Finding, among crystals that contain tellurium, a crystal that meets a required band gap

Which of 15 crystals that contain tellurium has a band gap of 1.05 eV, within 0.08 eV? Calculations with PBE0 in VASP answer this, one candidate at a time. It should be said that the structures were not relaxed in these calculations but had been relaxed beforehand with PBE. For guidance we have the mean atomic mass of each candidate, which is known in advance and given in the following table.

```
candidate	structure	mean atomic mass (u)
MgZn2Te3	P3m1	90
Mg2TeS	P-4m2	52
RbK3Te4Se	Ima2	88
Zn5Te3Se2	I-4m2	87
Mg2Hg2Te3Se	Pmm2	114
TaCu3Te4	P-43m	110
Mg2Cd2TeSe3	P3m1	80
In8Te6SeS	Cmm2	112
HgSnPb4Te6	P-3m1	159
Zn3CdTe4	P3m1	102
ZnTe	wurtzite	96
Cd5Te3Se2	I-4m2	110
TaAg3Te2S2	Cmm2	103
Sc2GeTe2Se2	Imm2	82
MgMnTe2	P-4m2	84
```

Earlier results for crystals that contain tellurium show that those with a higher mean atomic mass mostly have a smaller band gap. This guides the choice among the candidates.

A first calculation, for Zn3CdTe4, gives 2.34 eV.

As the last result is too high, we move to HgSnPb4Te6, whose mean atomic mass is higher at 159 u, and obtain 1.01 eV.

The value lies within the tolerance, so this is the crystal the search was meant to find.